This search seeks the biaxial strain in the (001) plane at which the effective hole mass of AlCl3 (C2/m) equals 1.584 mₑ within 0.004 mₑ, computed with PBE+D3(BJ) in the unnamed code. The accessible settings are restricted to -2.4, -1.2, 0, +1.2 and +2.4 %.

A first calculation at 0 % yields 1.596 mₑ.

Since the result is too high and a single run fixes no direction, −1.2 % is tried next and gives 1.574 mₑ.

No setting meets the target of 1.584 mₑ. It lies between the results for the neighbours −1.2 % and 0 %, both outside tolerance. −1.2 % comes closest, at 1.574 mₑ, and a straight line between the two gives about −0.7 %.